**Screening crystals of space group F-43m for a target band gap**

The target is a band gap of 2.509 eV, within 0.200 eV. There are 8 crystals of space group F-43m to choose from. Each is calculated in turn with PW91 in GPAW. The table below shows the volume per atom for each candidate. The values come from earlier calculations.

| candidate | volume per atom (Å³) |
|---|---|
| ZnBe4Cu | 9.5 |
| SnSiO4 | 22.8 |
| MnZnBe4 | 9.5 |
| SrCaZrTiO6 | 13.0 |
| HfSiO4 | 23.7 |
| ZrSiO4 | 23.7 |
| MgZnGa4O8 | 10.9 |
| TiSiO4 | 21.0 |

For crystals of space group F-43m, earlier results link the volume per atom and the band gap. A larger volume per atom mostly means a larger band gap. The choice of candidates follows this rule.

For MnZnBe4, the first candidate, the calculated band gap is 0.000 eV.

The value falls short of the target. TiSiO4, whose volume per atom is larger at 21.0 Å³, is calculated next. It gives 4.022 eV.

Too high. A crystal with a smaller volume per atom is next. SrCaZrTiO6 has 13.0 Å³ and gives 2.452 eV.

The result for SrCaZrTiO6 is 2.452 eV, which meets the target of 2.509 eV. The search needed three runs.